Calculations with r2SCAN in VASP 6.6.1 are used to find the biaxial strain in its plane at which the band gap of Tl2O (single layer) comes to 1.25 eV, allowing a deviation of 0.02 eV. Calculations can be performed only at the following settings: -3, -1.5, 0, +1.5 and +3 %.

A first calculation at -3 % yields 1.04 eV. A value that is too low at the extreme setting used first confines the search to one side. Accordingly, the next run is made at -1.5 % and gives 1.16 eV. A straight line through the last two runs reaches the target at about -0.4 %. The nearest available setting is 0 %, which gives 1.26 eV. It agrees with the target of 1.25 eV within the tolerance, which concludes the search.

The table below records each run in the sequence in which it was performed.

| strain (%) | band gap (eV) |
|---|---|
| -3 | 1.04 |
| -1.5 | 1.16 |
| 0 | 1.26 |